Which of 12 crystals of 5 elements had a bulk modulus of 83 GPa, within 4 GPa? The bulk modulus was calculated for one candidate at a time with PET-MAD-S 1.6+D3(BJ) in UPET.

For each candidate, the formation energy was known from previous calculations. These values are collected in the following table.

```
candidate             formation energy (eV/atom)
Ga6Cu2AsP3Te4 (Fmm2)                     −0.3859
Bi4Sb4TeSe6S5 (Pm)                       −0.3500
Ga6In6Sb9As2P (P1)                       −0.2357
Ga6In6Sb9AsP2 (P1)                       −0.2319
YAl6GaIn4N12 (P1)                        −1.0285
Al2Cu2TeSeS2 (P1)                        −0.7597
Y2AlGa3In2N8 (Pm)                        −0.8287
Mg2Cd2TeSeS2 (Pm)                        −1.0886
BiSbTeSeS (P2/m)                         −0.2852
Cd2Cu3AgGe2Te8 (C2)                      −0.1981
Zn2Cd2SiGeS8 (C2/m)                      −0.6678
AlGa3In2As3P3 (P1)                       −0.4536
```

This rule held for crystals of 5 elements in earlier results: those with a higher formation energy mostly had a lower bulk modulus. It shaped the order of the search. The calculation for BiSbTeSeS, the first candidate, gave 34 GPa. Too low, and the search moved to a lower formation energy, choosing Zn2Cd2SiGeS8 (−0.6678 eV/atom), which gave 84 GPa. With that result, the search had found its crystal after two runs.